Searching crystals that contain oxygen for a crystal of given mean nearest-neighbour distance

Among 11 crystals that contain oxygen, find one with a mean nearest-neighbour distance of 2.1883 Å (tolerance 0.0100 Å). Calculations: SevenNet-0 in SevenNet, one candidate per run. Candidates and their known mean atomic mass:

| candidate | structure | mean atomic mass (u) |
|---|---|---|
| Rb2CuAuO4 | Amm2 | 61.93 |
| TaOsSb2O8 | I-4 | 61.89 |
| Ba2TiSnO6 | P4/mmm | 53.72 |
| Ba2NbBiO6 | P4/mmm | 67.25 |
| CoAgO2 | R-3m | 49.70 |
| Y2TiAlO6 | P4/mmm | 34.87 |
| HfSnO4 | P4/mmm | 60.20 |
| BaSrTiSnO6 | Pmmm | 48.75 |
| CaZn5Cd2O8 | P3m1 | 44.99 |
| MgZn2SnO4 | P-42m | 42.22 |
| SrZnSi2O6 | C2/c | 30.52 |

Among crystals that contain oxygen, those with a higher mean atomic mass have mostly had a larger mean nearest-neighbour distance in earlier results. That guides which candidate to try.

HfSnO4 goes first and gives a mean nearest-neighbour distance of 2.2168 Å.

Since the value is too high, the next candidate is CoAgO2, whose mean atomic mass is lower (49.70 u). Result: 2.1073 Å.

Linear estimate: the target sits at a mean atomic mass near 57.47 u. Of the remaining candidates, Ba2TiSnO6 (53.72 u) is closest, giving 2.1948 Å.

This crystal fits, so the search stops.